Task: find the number of layers that gave AlN (P-6m2) a band gap of 2.390 eV, to within 0.040 eV. The calculations were done with LDA in PySCF. We took the crystal structures as previously relaxed with rVV10. Runs could be carried out only at 1, 2, 3 and 4 layers, so the search was restricted to these settings.

At 4 layers, the first calculation gave 2.295 eV. With the first run at the end of the available range and its result too low, every remaining candidate lay on one side. We took 2 layers next and obtained 2.554 eV. With the target between the values at 2 layers and 4 layers, the next setting was 3 layers, in between. It gave 2.396 eV. With the result inside the tolerance around the target of 2.390 eV, the search finished after three runs.